The question here is which of 9 films with (001) faces has an ionisation energy of 5.3 eV, within 0.1 eV. I calculated the ionisation energy for one candidate at a time with PBEsol in GPAW.

Earlier calculations give the mean nearest-neighbour distance for every candidate, as shown below.

```
candidate,crystal structure,film,mean nearest-neighbour distance (Å)
YN(001),rock salt,9.7 Å,2.3256
CaMoO4(001),I4_1/a,5.7 Å,1.8519
NaCl(001),rock salt,8.4 Å,2.7723
CsBSe3(001),P2_1/c,8.9 Å,2.3252
SiGeO4(001),P-42_1m,5.6 Å,1.7022
HfO2(001),rutile,4.8 Å,1.9962
TiCu4S4(001),I-42m,5.2 Å,2.1916
CdSnO3(001),Pnma,11.0 Å,2.0894
TaAlO4(001),P2/c,9.8 Å,1.8699
```

Among films with (001) faces, a larger mean nearest-neighbour distance has mostly gone with a lower ionisation energy in earlier results. This guided the choice of candidates. A first calculation for CdSnO3(001) gave 6.7 eV. This is too high, so I turned to a crystal with a larger mean nearest-neighbour distance: YN(001), whose mean nearest-neighbour distance is 2.3256 Å. It gave 3.2 eV. From the last two results, a linear estimate pointed to a mean nearest-neighbour distance of about 2.1839 Å. Among the remaining candidates, TiCu4S4(001) was closest, with 2.1916 Å, and its result was 5.0 eV. The search produced no crystal with the desired property. The closest value, 5.0 eV, was obtained for TiCu4S4(001). According to the computed results and the selection rule, a suitable crystal should have a mean nearest-neighbour distance between 2.0894 Å and 2.1916 Å, but none of the candidates still untried has a mean nearest-neighbour distance in that range.